Here is the search for a formation energy of -1.9678 eV/atom, within 0.0800 eV/atom, among 11 crystals of space group P4/mmm. Each candidate was calculated in turn with PBE in Quantum ESPRESSO.

For each candidate, the mean nearest-neighbour distance is known from previous calculations:

| candidate | mean nearest-neighbour distance (Å) |
|---|---|
| ScVSn2O6 | 2.0882 |
| CoCu6Ag | 2.5488 |
| SrTi2PbO6 | 2.1342 |
| CuSnPF | 2.2602 |
| Sr2NbBiO6 | 2.2445 |
| SrSc2HfO6 | 2.1408 |
| ZrHfC2 | 2.3399 |
| Ba2MnHgO4 | 2.3065 |
| HfGe2SnO6 | 2.1970 |
| YGaN2 | 2.3300 |
| Zr2SeN | 2.5480 |

Earlier results for crystals of space group P4/mmm show that those with a larger mean nearest-neighbour distance mostly have a higher formation energy as well, so I used that to guide the choice.

1. ZrHfC2 came first and gave -0.9596 eV/atom.
2. To bring the value down, I chose SrSc2HfO6, with a smaller mean nearest-neighbour distance of 2.1408 Å, and it gave -2.8573 eV/atom.
3. Going by a straight line through the last two results, a mean nearest-neighbour distance of about 2.2341 Å should hit the target. That made Sr2NbBiO6, with 2.2445 Å, the next choice, and it gave -2.2505 eV/atom.
4. A straight line through the last two results puts the target at a mean nearest-neighbour distance of about 2.2928 Å. Of the candidates left, Ba2MnHgO4 comes nearest (2.3065 Å), and it gave -1.9900 eV/atom.

That matches the target of -1.9678 eV/atom, so the search among the crystals ended here after four runs.